Search over biaxial strain in the (10-10) plane for a target volume per atom in WSiC2 (P6_3mc)

The target is a volume per atom of 10.99 Å³ for WSiC2 (P6_3mc), within 0.02 Å³. To find the biaxial strain in the (10-10) plane that gives it, runs with PET-MAD-S 1.6 in UPET were made. At present, runs can be set up at -3.6, -2.4, -1.2 and 0 % only.

A first run at 0 % results in 11.42 Å³. It is known that stretching a crystal usually gives it more volume. As the current value is too high, the next setting is −2.4 %, and it gives 11.11 Å³.

According to a straight line through the last two runs, about −3.3 % should meet the target. The run at −3.6 %, the closest setting, gives 10.98 Å³. The target of 10.99 Å³ is met within the tolerance, and no further runs are needed.